The strain along [010] under uniaxial stress at which Ti3Sn (Cmcm) reaches a target mean nearest-neighbour distance

We want to find the strain along [010] under uniaxial stress at which the mean nearest-neighbour distance of Ti3Sn (Cmcm) reaches 2.8094 Å, within 0.0020 Å. To answer this, we run calculations with PBEsol in GPAW. For this question, the available settings are -1, 0, +1 and +2 %, and we cannot compute any values in between.

The first run, at +2 %, gives 2.7767 Å. I start at one end of the range, and the result falls short. This leaves settings on one side only. With 0 %, the value becomes 2.7954 Å. We fit a straight line to the last two runs and find the target at roughly -1.5 %. Running at -1 %, the nearest available setting, gives 2.8082 Å. The result falls within the tolerance, so no further run is needed.